Among 10 crystals that contain arsenic, we search for one with a density of 5.3 g/cm³ within 0.2 g/cm³, calculating each candidate separately with PBE in GPAW 26.7.0. For every candidate, the mean atomic mass is known in advance:

| candidate | mean atomic mass (u) |
|---|---|
| K2CuAs (Cmcm) | 54.2 |
| TaNbAs3P (Cm) | 88.3 |
| Mg4SiSn3As8 (P3m1) | 67.6 |
| ZnSnAs2 (P-4m2) | 83.5 |
| SrRu2As2 (I4/mmm) | 87.9 |
| Zn2CdAsP (P4mm) | 69.8 |
| Ca2Li2SbAs (P4mm) | 48.5 |
| TaNb2AsP2 (Cm) | 83.9 |
| Al3As2P (I-4m2) | 43.6 |
| AlGa5As6 (P31m) | 68.8 |

Earlier results for crystals that contain arsenic show that those with a higher mean atomic mass mostly have a higher density. This guides the choice of the next candidate.

For TaNbAs3P, the first candidate, the result is 8.2 g/cm³. Too high, then. Next is Mg4SiSn3As8, whose mean atomic mass of 67.6 u is lower, and it yields 4.1 g/cm³. Next, a linear estimate gives a mean atomic mass of about 73.7 u, and Zn2CdAsP, with 69.8 u, is the closest candidate left. It gives 5.4 g/cm³. That result matches the target of 5.3 g/cm³, and the search stops after three runs.